# Search over biaxial strain in the (001) plane for a target density of YScTa2O8 (P2)

Calculations with SevenNet-l3i5 in SevenNet are used to find the biaxial strain in the (001) plane at which the density of YScTa2O8 (P2) comes to 6.79 g/cm³, within 0.01 g/cm³. Runs are possible at -1.6, -0.8, 0, +0.8 and +1.6 % and at no other settings.

A first run was made at +1.6 %, giving 6.73 g/cm³. It is known that stretching a crystal usually lowers its density. As the current value is too low, +0.8 % is chosen for the next run, and a value of 6.79 g/cm³ is obtained. The tolerance is met, so the search is ended here.